## Locating a crystal with a specified density among crystals of space group R3c that contain oxygen

Target: a density of 8.07 g/cm³, within 0.10 g/cm³, among 8 crystals of space group R3c that contain oxygen. Candidates are calculated sequentially with MACE-MPA-0+D3(BJ) in MACE 0.3.16.

For all candidates, the mean atomic mass is available in advance:

```
candidate  mean atomic mass (u)
ZnGeO3                       37
NbCuO3                       41
GdGaO3                       55
AlBiO3                       57
HfZnO3                       58
TaAgO3                       67
LuYO3                        62
NaSbO3                       39
```

Among crystals of space group R3c that contain oxygen, a higher mean atomic mass has mostly gone with a higher density in earlier results. The search uses this to decide which candidate to try.

For the first candidate, ZnGeO3, the result is 6.34 g/cm³. The last result is short of the target, so the search moves to GdGaO3, which has a higher mean atomic mass (55 u). It returns 8.11 g/cm³. That matches the target within the tolerance, and the search stops.